# Among indium-doped crystals that contain sulfur, a crystal with the wanted substitution energy

The substitution energy of 11 indium-doped crystals that contain sulfur is calculated one by one with PBEsol in VASP until one comes within 0.080 eV of 0.490 eV.

Values of the change in volume per atom for all candidates come from earlier calculations and are shown here.

| candidate | crystal structure | defect | change in volume (%) |
|---|---|---|---|
| CdS | I4/mmm | In-doped, +3% biaxial strain in the (001) plane, cell of 32 atoms | 0.2 |
| MgZn3SeS3 | R3m | In-doped, cell of 32 atoms | 2.9 |
| Zn3Hg3SeS5 | P3m1 | In-doped, cell of 36 atoms | 2.4 |
| TiSn3SeS7 | Cm | In-doped, cell of 24 atoms | -0.5 |
| Mg3Se2S | Imm2 | In-doped, cell of 30 atoms | 1.9 |
| CuSbS2 | Pnma | In-doped, cell of 32 atoms | 1.9 |
| NbSnS2 | P6_3/mmc | In-doped, cell of 32 atoms | -0.1 |
| Cd3TeSeS | P3m1 | In-doped, cell of 36 atoms | 0.9 |
| Zn2TeS | R3m | In-doped, cell of 28 atoms | 2.6 |
| MgCdS2 | R-3m | In-doped, cell of 28 atoms | 0.7 |
| Cd2HgS3 | P3m1 | In-doped, cell of 36 atoms | 0.9 |

Since earlier results for indium-doped crystals that contain sulfur show a larger change in volume per atom mostly going with a higher substitution energy, the change in volume per atom is used to guide the choice.

1. The search starts with In-doped Mg3Se2S, which gives a substitution energy of 2.493 eV.
2. This is above the target, and In-doped TiSn3SeS7 is chosen next for its smaller change in volume per atom of -0.5 %. It yields 0.504 eV.

This is the crystal sought, since its result meets the target of 0.490 eV.